The change in volume per atom of Sn3Te2Se (I4/mmm) is to reach -6.8 %, within 0.2 %, by choice of the pressure. Runs use PBEsol in VASP. The settings open to calculation are 1, 2, 3 and 4 GPa, and no others.

The first run, at 3 GPa, gives -5.2 %. The result lies above the target, and a single run gives no direction. The run at 4 GPa gives -6.7 %. This meets the target within the tolerance. The search ends after two runs.